A search of films that contain phosphorus for a specified electron affinity

The aim is to find which of 13 films that contain phosphorus has an electron affinity of 3.703 eV within 0.040 eV. Calculations with PBE in Quantum ESPRESSO 7.5 treat the candidates one after the other. Earlier calculations provide the band gap of each candidate, listed in the following table.

| candidate | crystal structure | film | band gap (eV) |
|---|---|---|---|
| Al2PN(100) | P-4m2 | 12.4 Å | 0.67 |
| AlGa2P3(11-20) | P3m1 | 7.8 Å | 1.34 |
| AlGa2SbPN(010) | – | 7 Å, Sb at the surface | 1.50 |
| Ga6As5P(010) | Cm | 12.1 Å | 1.01 |
| Ga2In3P5(100) | I-4m2 | 6.1 Å | 0.51 |
| BP(10-10) | wurtzite | 13.9 Å | 0.51 |
| Li3PSe2S2(110) | Fmm2 | 14.4 Å | 2.15 |
| Al3GaPN3(11-20) | P3m1 | 8.2 Å | 1.04 |
| Ga4InAs2P3(11-20) | R3m | 6.0 Å | 0.53 |
| InBP2(11-20) | R3m | 3.7 Å | 1.16 |
| AlP(110) | zinc blende | 9.7 Å | 1.04 |
| Al3GaAs3P(11-20) | R3m | 4.0 Å | 1.91 |
| Al4Sb2AsP(11-20) | R3m | 4.2 Å | 1.72 |

The choice of candidates follows a trend seen in earlier results for films that contain phosphorus. In these, a larger band gap usually comes with a smaller electron affinity.

Our first calculation, for AlGa2P3(11-20), gives 4.174 eV. A larger band gap should lower the result, so we calculate Al3GaAs3P(11-20), with 1.91 eV, and find 3.699 eV. With this result inside the tolerance, the search identifies this crystal and concludes after two runs.